Calculations at the PBE level in CP2K were used to locate the pressure at which InAgPCl (P-6m2) attains a volume per atom of 23.8 Å³, to within 0.1 Å³. Runs can be carried out only at 0, 2, 4 and 6 GPa, with no intermediate settings.

We began at 0 GPa, which yields 26.7 Å³.

It is known that pressure lowers the volume per atom. As the value reached so far is too high, the search moves to the side this points to, where 2 GPa gives 25.5 Å³.

The linear estimate based on the last two runs is about 4.8 GPa, and the closest setting that can be used, 4 GPa, gives 24.6 Å³.

From a straight line through the last two points, the target should lie at roughly 5.8 GPa. The run at 6 GPa, the nearest setting available, yields 23.8 Å³.

The target is met at 6 GPa, where we obtain 23.8 Å³, after a total of four runs.